Finding the share of As replaced by P that gives GaAlAs2 (P-4m2) the right lattice parameter c

The aim here is to find the share of As replaced by P at which the lattice parameter c of GaAlAs2 (P-4m2) reaches 5.623 Å, within 0.003 Å. Calculations with GFN1-xTB in tblite provide the answer. Because runs can only be performed at 0, 25, 50 and 75 %, the question comes down to choosing among these settings.

A first calculation at 50 % yields 5.604 Å.

The result lies below the target. To find out which way to go, a second run is made at 25 %, and it gives 5.623 Å.

That falls inside the tolerance, which brings the search to a close.